This search goes through 15 films with (110) faces to find an ionisation energy of 4.50 eV, within 0.20 eV. One candidate is calculated at a time, using PBEsol in Quantum ESPRESSO.

The table below gives the band gap of every candidate, taken from earlier calculations.

| candidate | crystal structure | film | band gap (eV) |
|---|---|---|---|
| CsCl(110) | CsCl type | 11.5 Å | 4.5 |
| SiCO4(110) | C222_1 | 13.3 Å | 2.9 |
| NaPN2(110) | I-42d | 8.8 Å | 2.9 |
| YScN2(110) | P4/mmm | 9.4 Å | 0.0 |
| LiAgTe(110) | half-Heusler | 11.5 Å | 1.1 |
| GaInP2(110) | I-42d | 4.0 Å | 1.8 |
| HfTiO4(110) | I4_1/amd | 7.1 Å | 3.1 |
| CsSrCl3(110) | Cmcm | 12.4 Å | 4.7 |
| ZnBeO2(110) | I-42d | 6.0 Å | 2.7 |
| SnPbTe2(110) | P4/mmm | 6.4 Å | 0.7 |
| GaAlN2(110) | P4/mmm | 16.6 Å | 0.8 |
| BaTe(110) | rock salt | 7.4 Å | 0.9 |
| SiGeO4(110) | C222_1 | 10.0 Å | 3.8 |
| BN(110) | zinc blende | 12.7 Å | 2.4 |
| GaN(110) | zinc blende | 7.9 Å | 1.6 |

The search relies on a trend seen in earlier results for films with (110) faces. Those with a larger band gap mostly have a higher ionisation energy.

For a start, CsCl(110) is taken. Its ionisation energy is 5.46 eV. The value lies above the target, so the next candidate needs a smaller band gap. SiGeO4(110), with 3.8 eV, gives 8.06 eV. The result for SiGeO4(110) moved away from the target, against the rule of thumb. So the band gap is not all that counts. The search goes on. Since the value is too high, SnPbTe2(110) is chosen next for its smaller band gap, 0.7 eV. It gives 4.17 eV. A straight line through the last two results reaches the target at a band gap near 1.0 eV. Next is BaTe(110), closest at 0.9 eV, which gives 3.61 eV. The value for BaTe(110) moved the wrong way. The rule of thumb based on the band gap is only a guide, and the search continues. Since the value is too low, GaN(110) is chosen next for its larger band gap, 1.6 eV. It gives 5.81 eV. By a linear estimate from the last two results, the target lies near a band gap of 1.2 eV. The closest candidate left is LiAgTe(110) (1.1 eV). It gives 4.33 eV. This is the crystal the search was aiming for.